Finding the right share of Ta replaced by Nb for the band gap of Ta2O5 (Pbam)

For Ta2O5 (Pbam), we want a band gap of 3.26 eV (within 0.03 eV) and ask which share of Ta replaced by Nb gives it. Calculations with r2SCAN in the unnamed code were used to find out. Our choice was restricted to the settings we could actually run, which were 0, 25, 50, 75 and 100 %.

The run at 100 % comes out at 3.04 eV. The value from the first run, at the extreme setting, was too low. With only one direction left to go, we moved on to 50 %. This run gave 3.24 eV. That is within the tolerance, so the search stops here.